### Selecting from crystals of two elements by band gap

Which of 11 crystals of two elements has a band gap of 4.75 eV, within 0.20 eV? We calculated the band gap with LDA (VWN) in FLEUR, one candidate at a time. Before these calculations, the structures were relaxed with HSE06.

The known mean atomic mass of every candidate is listed below.

| candidate | structure | mean atomic mass (u) |
|---|---|---|
| MgF2 | rutile | 21 |
| CdTe | zinc blende | 120 |
| SnS | Pnma | 75 |
| SnO2 | rutile | 50 |
| BaO | NiAs type | 77 |
| SrO | NiAs type | 52 |
| SnO2 | Fd-3m | 50 |
| ZnO2 | Pa-3 | 32 |
| WO3 | P4/nmm | 58 |
| MgO | rock salt | 20 |
| SrF2 | fluorite | 42 |

Earlier results for crystals of two elements show that those with a higher mean atomic mass mostly have a smaller band gap. We used this to guide the choice.

We began with SrO, which gives 2.91 eV. The result falls short of the target. ZnO2, with its lower mean atomic mass of 32 u, gives 2.27 eV. The result for ZnO2 runs against the expected trend. So the mean atomic mass does not fully determine the outcome. To raise the result, we chose MgO, whose mean atomic mass is lower (20 u). This gives 4.73 eV. The result is within the tolerance, so the search ends with this crystal after three runs.